# How we set the shortest interatomic distance of HgS (rock salt) by changing the isotropic strain

What we set out to find was the isotropic strain that brought the shortest interatomic distance of HgS (rock salt) to 2.889 Å within 0.020 Å, using PBEsol calculations in the unnamed code. Only the settings -5.94, -0.43, 0, +1.37, +1.63 and +5.59 % are admissible for the calculations.

To begin with we ran at 0 %, and the result was 2.727 Å. At this point the value was too low. We knew that stretching the lattice lengthens the bonds, so we moved to +5.59 %, which gave 2.879 Å. That was within the tolerance, so we stopped there.